# Searching films that contain aluminium for a set minimum direct gap

We searched 15 films that contain aluminium for a minimum direct gap of 2.62 eV within 0.07 eV, running PBE+D3(BJ) in CP2K on one candidate at a time.

Each candidate's mean nearest-neighbour distance, taken from earlier calculations, is given in the table.

| candidate | crystal structure | film | mean nearest-neighbour distance (Å) |
|---|---|---|---|
| Al4As3N(10-10) | – | 14 Å, N at the surface | 2.2539 |
| Al2AsP(11-20) | R3m | 7.9 Å | 2.3667 |
| AlAgSeS(010) | Cc | 12.5 Å | 2.3555 |
| AlGaInSb3(11-20) | P3m1 | 4.4 Å | 2.6762 |
| Al2GaAs2P(010) | Imm2 | 12.0 Å | 2.3878 |
| Al2GaB3P3N3(10-10) | P31m | 4.8 Å | 1.6900 |
| AlGaBiAs(11-20) | R3m | 10.8 Å | 2.5411 |
| AlAs(110) | zinc blende | 8.1 Å | 2.4455 |
| AlInO3(100) | C2/m | 12.8 Å | 1.8545 |
| Al4As3P(10-10) | – | 14 Å, P at the surface | 2.3975 |
| AlGa2In3As3P3(10-10) | P31m | 12.3 Å | 2.4505 |
| GaAlSb2(11-20) | R3m | 4.4 Å | 2.6404 |
| Al2GaN3(010) | Imm2 | 14.1 Å | 1.8752 |
| AlGaO3(10-11) | R-3 | 8.1 Å | 1.8150 |
| Al4SbAs3(10-10) | – | 14 Å, Sb at the surface | 2.4714 |

The choice was guided by earlier results for films that contain aluminium: a larger mean nearest-neighbour distance mostly went with a smaller minimum direct gap.

The search began with AlGaInSb3(11-20), at 1.28 eV. Since the result was too low, we chose Al2GaN3(010), with a smaller mean nearest-neighbour distance of 1.8752 Å. It gave 2.58 eV. This was the crystal the search had been looking for, found after two runs.